We calculate the maximum atomic spin moment of 12 crystals that contain iridium one after another, with PBE+U in VASP 6.6.1, until one lands within 0.2 μB of 1.3 μB.

Earlier calculations supply the volumes per atom listed here for all candidates.

| candidate | structure | volume per atom (Å³) |
|---|---|---|
| Gd6Al16Ir7 | Fm-3m | 17.62 |
| EuIrAs | P2_13 | 23.41 |
| Sr3Cr2IrO9 | C2/c | 12.66 |
| Sr3FeIrO6 | R-3c | 13.83 |
| MnIr2F12 | I-42d | 16.43 |
| Ba3MnIrO6 | R-3c | 15.89 |
| Sr7MnIr2O12 | R32 | 14.74 |
| EuIr2B2 | Fddd | 15.40 |
| NaFe3Ir4O12 | Immm | 11.08 |
| Eu3Ir4Ge16 | I4/mmm | 20.89 |
| Gd3Cd8Ir4 | Fm-3m | 20.87 |
| VIrO4 | I4_1md | 10.70 |

In crystals that contain iridium, a larger volume per atom usually comes with a larger maximum atomic spin moment, according to earlier results. The search relies on this.

For Gd3Cd8Ir4, the first candidate, the calculation gives 7.0 μB. Since the value is too high, we choose VIrO4, whose volume per atom is smaller at 10.70 Å³. Its result is 1.3 μB. That is within the tolerance, so this crystal is the one sought. The search stops here.